# Selecting from crystals of space group R3m by effective electron mass

We are given 13 crystals of space group R3m. We look for one whose effective electron mass equals 0.09 mₑ to within 0.02 mₑ. Each candidate is calculated separately with PBE+D3(BJ) in SIESTA.

For each candidate, the minimum direct gap is known from earlier work. We list them here.

| candidate | minimum direct gap (eV) |
|---|---|
| AlGa4As5 | 0.58 |
| In2NCl | 0.81 |
| Ga2SeS | 1.09 |
| Mg4CdSe5 | 1.82 |
| LuTlPI | 2.33 |
| MgSiN2 | 1.48 |
| GaAlN2 | 2.72 |
| Al2SeS | 2.50 |
| InBSbP | 0.77 |
| Al2AsP | 2.27 |
| RbLuAsI | 2.10 |
| In2SeS | 0.41 |
| Al4In3As4P3 | 0.96 |

Earlier results for crystals of space group R3m show a trend. Those with a larger minimum direct gap mostly have a larger effective electron mass. We use this to guide the choice.

We start with Al2AsP. The calculation gives 0.32 mₑ.

That value is too high. A smaller minimum direct gap should help, so we try MgSiN2 (1.48 eV). The result is 0.26 mₑ.

This is too high. So we choose a crystal with a smaller minimum direct gap: In2NCl, with 0.81 eV. It gives 0.34 mₑ.

For In2NCl, the value went the wrong way. So the minimum direct gap does not fully determine the outcome. The search goes on. We are above the target. We therefore move to a smaller minimum direct gap. The candidate In2SeS has 0.41 eV and gives 0.09 mₑ.

This is within the tolerance. So this crystal is the one we were looking for.